The task is to find, among 14 crystals that contain tantalum, a crystal with a density of 13.4 g/cm³, within 0.3 g/cm³. We calculate the density for one candidate after another, with PET-OMat-S in UPET.

We already know the mean atomic mass of each crystal, and the table gives these values.

```
candidate              mean atomic mass (u)
Ta3VS10 (P4mm)                         65.3
TaMo (R-3m)                           138.4
Ta3Nb5C8 (P3m1)                        69.0
TaVO4 (Pmmm)                           49.3
TaAlRu2 (Heusler)                     102.5
Ta3W (Fm-3m)                          181.7
Ta2CuAgO6 (R32)                        62.9
TaTl3Se4 (I-43m)                      138.7
Ti3TaSi3Ge (Pm)                        60.2
TaVO5 (P2_1/m)                         44.6
Ta2Nb4CN2 (C2)                         85.9
TaIrGe (half-Heusler)                 148.6
TaAg3 (Cu3Au type)                    126.1
Ta2NbSi6 (C222)                        69.3
```

To choose among the candidates, we use a trend seen in earlier results for crystals that contain tantalum: those with a higher mean atomic mass mostly show a higher density.

1. The first candidate is TaVO5, and its density comes out as 5.6 g/cm³.
2. The result is below the target. We therefore choose a candidate with a higher mean atomic mass, namely TaMo at 138.4 u, and obtain 13.6 g/cm³.

This crystal is the one we were looking for, so the search ends here.